At which biaxial strain in its plane does ZrHfS4 (single layer) attain an electron affinity of 4.391 eV, within a tolerance of 0.020 eV? Calculations with PBE0@PBE in GPAW are used to answer this. The atomic positions and cell parameters were fixed at the result of a preceding relaxation with r2SCAN. Calculations are available only at the following settings: 0, +1.5, +3 and +6 %.

An initial calculation at 0 % yields 4.425 eV. With the first run placed at the limit of the range and its value above the target, the choice of direction is fixed. The workflow proceeds to +3 %, for which the result is 4.248 eV. As the values at 0 % and +3 % lie on either side of the target, +1.5 % is taken as the next setting, with the result 4.336 eV. The target of 4.391 eV lies between the results for 0 % and +1.5 %, which are neighbouring settings, but neither result is within the tolerance. The closer of the two is 0 %, with 4.425 eV. Linear interpolation between the two results places the target at about +0.6 %.